The search described here concerns the thickness of a film with (11-20) faces at which the electron affinity of CdTe (wurtzite) attains 3.952 eV, allowing a deviation of 0.020 eV. It relies on calculations with PBE, run in the unnamed plane-wave code. Results can be obtained at 7, 9.3, 11.7 and 14 Å, and at no other settings.

The first run, at 7 Å, gives 3.720 eV. A result below the target at the outermost setting leaves only one direction open for the search. The calculation proceeds to 9.3 Å, which gives 3.850 eV.

The last step went in the right direction but not far enough. The next run is therefore made at 11.7 Å, further along, and gives 3.959 eV. With this result the target of 3.952 eV is met within the tolerance, and the search is complete.

The complete set of runs is given in the table below, in chronological order.

| thickness (Å) | electron affinity (eV) |
|---|---|
| 7 | 3.720 |
| 9.3 | 3.850 |
| 11.7 | 3.959 |